The electron affinity of MgSiN2 (I-42d) is calculated at several values of thickness of a film with (110) faces with PBE in GPAW, until it reaches 2.71 eV to within 0.02 eV. The settings open to calculation are limited to 4.9, 6.5, 8.2 and 9.8 Å.

Starting at 4.9 Å, the result is 3.03 eV.

A value above the target from the first run, taken at an end of the range, leaves only one direction open. Next in that direction is 6.5 Å, with a result of 2.90 eV.

The change was in the right direction but insufficient. At 8.2 Å, further along, the result is 2.81 eV.

This moved towards the target but fell short. A run further on, at 9.8 Å, gives 2.72 eV.

This meets the target within the tolerance, so the search is complete after four runs.